A crystal with the wanted surface energy among films that contain lanthanum

Goal: find which of 11 films that contain lanthanum has a surface energy of 0.92 J/m², within 0.03 J/m². We calculate the surface energy one candidate at a time with PET-OMat-S in UPET 0.3.1. The mean nearest-neighbour distances of the candidates come from earlier calculations and are listed below.

| candidate | crystal structure | film | mean nearest-neighbour distance (Å) |
|---|---|---|---|
| SrLaBi(100) | I4/mmm | 4.9 Å | 3.3411 |
| La2BiN(100) | P4/nmm | 9.5 Å | 2.5313 |
| LaInRh2Sb(100) | I4mm | 6.6 Å | 2.6417 |
| LaFeGe3(100) | I4mm | 8.6 Å | 2.5146 |
| LaNi2As2(100) | P4/nmm | 8.5 Å | 2.4842 |
| LaMn2Si2(101) | I4/mmm | 11.3 Å | 2.4872 |
| LaPd2Ge2(100) | I4/mmm | 4.3 Å | 2.5759 |
| SrLaI4(001) | C2/c | 6.2 Å | 3.2401 |
| Sr2LaTaAs4(100) | C2/m | 21.4 Å | 2.8142 |
| LaAlO3(11-20) | R-3c | 10.7 Å | 1.9851 |
| La2Ni3(110) | Cmce | 8.8 Å | 2.5385 |

Among films that contain lanthanum, a larger mean nearest-neighbour distance mostly goes with a lower surface energy, according to earlier results. The search uses this to pick candidates.

1. SrLaI4(001) goes first, with a surface energy of 0.19 J/m².
2. The result lies below the target. Next is LaMn2Si2(101), whose mean nearest-neighbour distance is smaller (2.4872 Å), and it yields 1.61 J/m².
3. We fit a straight line to the last two results and find a mean nearest-neighbour distance of about 2.8530 Å. Among the rest, Sr2LaTaAs4(100) (2.8142 Å) is nearest. It gives 0.95 J/m².

That settles it. This crystal is the one sought, found after three runs.